Using HSE06 in the unnamed plane-wave code, runs on Al2CoO4 (spinel) are made at several values of biaxial strain in the (001) plane until the band gap comes to 5.05 eV, within 0.01 eV. The structures used here are those obtained from a relaxation with PBEsol. The accessible settings are limited to 0, +1.2, +2.4 and +3.6 %, and the answer is therefore confined to these values.

A first calculation was made at 0 %. It gave 5.07 eV. Because the first run was made at the extreme setting and its result was too high, the search can proceed in one direction only. The run at +2.4 % followed and gave 5.01 eV. A linear estimate from the last two results places the target near +0.8 %. The run at +1.2 %, the closest setting available, gave 5.05 eV. The target is thus met within the tolerance, and the search concludes.